### Searching among crystals of space group Cm for a target band gap

The question is which of 11 crystals of space group Cm reaches a band gap of 1.63 eV, to within 0.03 eV. Each candidate is calculated in turn using revPBE+D3(BJ) in GPAW 26.7.0. All structures used here had first been relaxed with PBEsol. For every candidate, the mean atomic mass is known beforehand, as shown below.

```
candidate    mean atomic mass (u)
Al5InAs6                     58.3
AlGaIn2N4                    47.8
ZnCd2TeS2                    80.3
ZnSiO3                       28.3
Ga5InAs2P4                   61.4
Cd4Se3S                      89.8
Al5Ga2InN8                   31.3
Al5InAs5P                    54.6
Al5Sb3AsP                    60.6
Al5InP6                      36.3
Al3Ga2In3N8                  42.3
```

For crystals of space group Cm, earlier results show that a higher mean atomic mass mostly goes with a smaller band gap, and the choice of candidates followed this trend.

Starting with Ga5InAs2P4, the calculated band gap is 0.95 eV. This is too low, so a crystal with a lower mean atomic mass is next: Al3Ga2In3N8, whose mean atomic mass is 42.3 u. It gives 1.38 eV. From a straight line through the last two results, the target should lie at a mean atomic mass of about 31.2 u. Al5Ga2InN8, at 31.3 u, is the nearest of those left and gives 2.78 eV. A straight line through the last two results suggests a mean atomic mass near 40.3 u. Of those remaining, Al5InP6 (36.3 u) is closest, and it gives 1.65 eV. This crystal meets the target within the tolerance, which ended the search after four runs.